Tuning the volume per atom of NbN (WC type) by biaxial strain in the (10-10) plane

Problem: find the biaxial strain in the (10-10) plane at which the volume per atom of NbN (WC type) reaches 10.7 Å³ within 0.1 Å³. The volume per atom is calculated with PET-OMat-S in UPET 0.3.1. The set of permitted settings is restricted to -2.4, -1.6, -0.8 and 0 %.

The first run, at 0 %, gives 11.1 Å³. The current result is too high, and stretching a crystal usually gives it more volume. The search therefore moves to -1.6 %. Result: 10.9 Å³.

Right direction, insufficient step. Next run at -2.4 %: 10.7 Å³. With this result the target of 10.7 Å³ is reached within the tolerance, and the search stops.

All runs described above are listed below in the order in which they were made.

```
strain (%)	volume per atom (Å³)
0	11.1
-1.6	10.9
-2.4	10.7
```